Calculations with PBE+D3(BJ) in VASP are used to find the biaxial strain in the (001) plane that brings the volume per atom of MnC2O6 (P2_1/c) to 13.859 Å³, within 0.040 Å³. Calculations can be done at -2.4, -1.2, 0, +1.2 and +2.4 % and at no other setting.

Starting at 0 %, the result is 14.026 Å³.

It is known that stretching a crystal usually gives it more volume. With the current value too high, the search continues at -1.2 %, which yields 13.836 Å³.

This is within the tolerance, and the search ends.